### Matching the volume per atom of HfIr3 (Cu3Au type) to a target by changing the biaxial strain in the (001) plane

This section finds the biaxial strain in the (001) plane that gives HfIr3 (Cu3Au type) a volume per atom of 15.45 Å³. The tolerance is 0.03 Å³. PBEsol calculations in the unnamed plane-wave code are used. Calculations can be done at -1.2, 0, +1.2 and +2.4 % only.

First run: 0 %, giving 15.10 Å³.

So far the value is too low. We know that stretching a crystal usually gives it more volume. The search therefore moves to +1.2 % and obtains 15.27 Å³.

A linear estimate from the last two runs puts the target near +2.5 %. We run at +2.4 %, the closest setting, and get 15.46 Å³.

This value is within the tolerance of the target. The search took three runs in total.